We want to know at which biaxial strain in the (10-10) plane the mean nearest-neighbour distance of Si3Ge2C (P3m1) comes to 2.131 Å, allowing a deviation of 0.001 Å. Calculations with PBEsol in VASP give the answer. You may choose only among -1.5, -1, -0.5 and 0 %, since no other settings can be run.

A first calculation at 0 % yields 2.146 Å. At this point the value is too high. It is known that stretching a crystal usually moves its atoms apart, so the search moves to -1 %. The result there is 2.136 Å. If we draw a straight line through the last two results, it meets the target at roughly -1.50 %. We use the closest setting, -1.5 %, and obtain 2.131 Å. Since this is close enough to 2.131 Å, the search is complete.